### Share of Hf replaced by Nb needed for a target lattice parameter a in HfN (rock salt)

Goal: find the share of Hf replaced by Nb at which HfN (rock salt) has a lattice parameter a of 4.4990 Å, within 0.0060 Å. We use PBEsol calculations in Quantum ESPRESSO 7.5. Values are available at 0, 25, 50, 75 and 100 %. Other settings have no entries.

Run 1 is at 25 %. The result is 4.4683 Å. The result is below the target. A second run at 0 % shows the direction. It gives 4.4967 Å. The result is within the tolerance, so no further run is needed.